My aim was to find a crystal among 11 films that contain selenium with an ionisation energy of 4.66 eV, allowing a deviation of 0.06 eV. Each candidate was calculated separately with PBE in CP2K. Before these calculations, I had relaxed the crystal structures with PBEsol.

I started from earlier calculations of the band gap, which I collected for all candidates in this table:

```
candidate          crystal structure   film  band gap (eV)
CdPbSeS(11-20)                   R3m  6.3 Å            1.6
MnCdTeSe(11-20)                  R3m  4.4 Å            0.8
ZnCdSeS(11-20)                  P3m1  8.1 Å            2.0
SnPb4Se5(11-20)                 R-3m  4.3 Å            1.3
SnPbTeSe(11-20)                  R3m  6.6 Å            0.3
GaCuTeSe(010)                     Cc  8.2 Å            1.0
Pb5Te4Se(110)                 I4/mmm  9.6 Å            0.6
Cd4Te2SeS(010)                    Cm  6.6 Å            1.6
Zn2TeSe(100)                  Pmn2_1  6.2 Å            2.2
Zn5Se2S3(11-20)                  R3m  7.7 Å            2.5
Cd2SnTeSe2(11-20)               P3m1  8.4 Å            0.4
```

I chose the next candidate based on earlier results for films that contain selenium, where a larger band gap usually comes with a higher ionisation energy.

For GaCuTeSe(010), the first candidate, I got an ionisation energy of 4.94 eV. This was too high, so I chose a crystal with a smaller band gap next: MnCdTeSe(11-20), whose band gap is 0.8 eV. It gave 4.66 eV. This crystal matches the target of 4.66 eV within the tolerance, which ended my search.